## Dependence of the in-plane stress of NiPdSi2 (P2_1) on biaxial strain in the (010) plane, with a search for a set value

This section determines the biaxial strain in the (010) plane at which the in-plane stress of NiPdSi2 (P2_1) reaches −0.40 GPa, within 0.09 GPa. The answer is obtained from PBE calculations in VASP 6.6.1. The available runs are restricted to the settings -1, -0.5, +0.5 and +1 %.

A first calculation at +1 % gives 0.76 GPa. The last value was too high. Because more stretching needs more tensile stress, the search continued at +0.5 %, where the value is 0.40 GPa. A straight line through the last two runs reaches the target at about −0.61 %. The nearest available setting is −0.5 %, which gives −0.44 GPa. This lies within the tolerance, and the search is complete after three runs.